Among 13 crystals that contain niobium, we seek one whose density is 6.757 g/cm³ within 0.200 g/cm³, calculating candidates one by one with PET-OMat-S in UPET.

The mean atomic mass is already known for every candidate and is listed in the following table.

| candidate | structure | mean atomic mass (u) |
|---|---|---|
| NbCrWSi6 | I4mm | 55.3 |
| ZrTiNb2Si4 | Pmm2 | 54.7 |
| Ti2NbVO8 | C222 | 30.6 |
| Nb4Se3 | R-3m | 86.9 |
| HfNb2N3 | I4/mmm | 67.7 |
| NbAl6W | P4/mmm | 54.8 |
| TaNbVN3 | P3 | 61.1 |
| NbCoNiSi2 | I-4m2 | 53.3 |
| Hf3TiNb2N6 | P-3m1 | 71.1 |
| NbMn | Cmmm | 73.9 |
| TaNb2C3 | P2/m | 67.1 |
| Nb3Bi | Pm-3n | 121.9 |
| Nb2NiWMo4 | P4/mmm | 101.5 |

The choice is guided by earlier results for crystals that contain niobium, in which the density is mostly higher where the mean atomic mass is higher.

The calculation for Ti2NbVO8, the first candidate, yields 4.111 g/cm³. The value lies below the target, and TaNbVN3, whose mean atomic mass of 61.1 u is higher, is tried next. The result is 9.249 g/cm³. The two most recent results, taken as lying on a straight line, indicate a mean atomic mass of approximately 46.3 u. NbCoNiSi2, with 53.3 u, is closest to this and yields 6.851 g/cm³. This is the crystal that was sought, and the search ends after three runs.